**Screening crystals of space group Amm2 for a chosen band gap**

I look among 11 crystals of space group Amm2 for one with a band gap of 1.64 eV, to within 0.06 eV. Each candidate is calculated in turn with PBE in the unnamed plane-wave code.

I collect the mean nearest-neighbour distance of each candidate from earlier calculations in the table below.

| candidate | mean nearest-neighbour distance (Å) |
|---|---|
| Sc3BiSe2O4 | 2.309 |
| TiTaAl4 | 2.729 |
| VSn2SbO6 | 1.913 |
| CaTi2PbSeO5 | 2.041 |
| ZnPt3S5O | 2.248 |
| MgZnGe4O10 | 1.886 |
| SrPbBi4O8 | 2.339 |
| Ga3InN4 | 1.991 |
| VGe2SbO6 | 1.873 |
| VPb2SbO6 | 1.938 |
| MgZnSn4O10 | 2.037 |

In earlier results for crystals of space group Amm2, mean nearest-neighbour distances and band gaps mostly move in opposite directions, a larger mean nearest-neighbour distance with a smaller band gap. That guides which candidate I try.

1. I begin with Ga3InN4 and get 0.66 eV.
2. Too low, so next a crystal with a smaller mean nearest-neighbour distance: VGe2SbO6, at 1.873 Å. It gives 1.58 eV.

This is the crystal sought. Search finished after two runs.